Using PBE in GPAW, I searched for the share of Sc replaced by Zr at which the density of states near the Fermi level of ScN (rock salt) equals 0.22 states/eV per atom, within a tolerance of 0.01 states/eV per atom. As it stands, we can compute results at 12.5, 50, 75 and 100 % and at no other settings.

The first run, at 100 %, gave 0.31 states/eV per atom. With the extreme setting of the first run giving too high a result, every remaining candidate lay on a single side of it. Of these, 50 % was tried next, and the calculation returned 0.22 states/eV per atom. With this result the target is met within the tolerance, after two runs.